The share of Sr replaced by Ba is sought at which SrO (rock salt) has a band gap of 2.20 eV within 0.05 eV. Each run is a PBEsol calculation in Quantum ESPRESSO 7.5. The choice of setting is restricted to 0, 25, 50, 75 and 100 %.

Starting at 100 % gives 1.88 eV.

The first run sat at one end of the settings and fell short of the target. Only one side is left to search, so 75 % comes next, with 1.99 eV.

The last two runs, joined by a straight line, reach the target at about 27 %. The run at 25 %, the nearest setting, yields 2.33 eV.

A linear estimate from the last two runs puts the target near 44 %. The closest setting available is 50 %, which gives 2.06 eV.

Between the neighbouring settings 25 % and 50 %, the results pass the target 2.20 eV without either coming within the tolerance. Setting 25 % comes closest, with 2.33 eV. By linear interpolation the target would be reached at about 37 %.